Finding a target transverse speed of sound among crystals that contain oxygen

We search 16 crystals that contain oxygen for a transverse speed of sound of 2.516 km/s within 0.090 km/s, running PBE in VASP for one candidate after another.

For each candidate, the volume per atom is already known from previous calculations:

```
candidate,structure,volume per atom (Å³)
CaCuO2,P4/mmm,12.10
GeO2,rutile,9.75
Mg2HfGeO6,R3,10.85
Ti2SnPbO6,R-3,15.92
LuYTa2O8,P2,12.47
LuTaO4,P2_1,11.76
SiPbO3,cubic perovskite,10.52
Mg3SO2,P-3m1,12.15
LiAgO,P4/mmm,12.33
LiCuO,Cmme,12.74
LaScAs2O8,I-4m2,13.81
EuO,rock salt,16.16
Zr2HfSnO8,P-42m,11.40
SrTi2PbO6,Fm-3m,12.38
BaNb2PbO6,Fm-3m,13.79
HfSi2GeO8,Pmmm,9.77
```

Among crystals that contain oxygen, a larger volume per atom has mostly gone with a lower transverse speed of sound in earlier results. The search uses this to pick candidates.

We start with BaNb2PbO6. Its transverse speed of sound comes out as 2.855 km/s. That is too high, so a crystal with a larger volume per atom comes next: LaScAs2O8, with a volume per atom of 13.81 Å³. It gives 2.913 km/s. LaScAs2O8 goes against the rule of thumb: its result is further from the target, so other factors besides the volume per atom matter. Since the value is too high, we choose Ti2SnPbO6, whose volume per atom is larger at 15.92 Å³. The result is 2.520 km/s. It is the crystal that was looked for, found after three runs.